Which of 13 crystals of space group R-3m that contain selenium has a maximum zone-centre phonon frequency without LO shift of 145.0 cm⁻¹, give or take 4.0 cm⁻¹? To answer this, we calculate the maximum zone-centre phonon frequency without LO shift of one candidate after another, using PET-OMat-S in UPET 0.3.1.

The table below lists the volume per atom of every candidate, taken from earlier calculations.

```
candidate	volume per atom (Å³)
NaAsSe2	23.699
HgSnSe2	26.034
MgSnSe2	24.593
HgPb3Se4	28.567
SrSnSe2	30.033
Cd5TeSe2S2	23.487
GeBi2Te2Se2	28.840
Mg4SnSe3S2	21.066
In2SeN	18.709
Bi2TeSe	30.467
Ag2SeS	19.645
CdSnSe2	25.878
ZnSnSe2	23.467
```

Since earlier results for crystals of space group R-3m that contain selenium show that those with a larger volume per atom mostly have a lower maximum zone-centre phonon frequency without LO shift, we let the volume per atom guide our choice.

Our first choice is GeBi2Te2Se2. Its maximum zone-centre phonon frequency without LO shift is 165.3 cm⁻¹.

The result lies above the target. Following the rule of thumb, we pick a crystal whose volume per atom is larger, namely SrSnSe2 (30.033 Å³), and obtain 142.7 cm⁻¹.

With this result the search is over, because this crystal is the one being sought.